Finding the biaxial strain in the (110) plane that gives La2Ti3ZnO10 (I-4m2) a chosen volume per atom

The question is at which biaxial strain in the (110) plane the volume per atom of La2Ti3ZnO10 (I-4m2) reaches 12.32 Å³, within 0.02 Å³. Calculations with PET-OMAD-S in UPET answer it. The available runs are limited to -0.8, 0, +0.8 and +1.6 %.

The search starts at 0 %. This gives 12.21 Å³.

The result so far is too low. Since stretching a crystal usually gives it more volume, the next setting is +1.6 %. It gives 12.43 Å³.

By a linear estimate from the last two runs, the target lies at about +0.80 %. The next run is at +0.8 %, the closest setting. It gives 12.32 Å³.

This lies close enough to the target of 12.32 Å³. The search stops after three runs.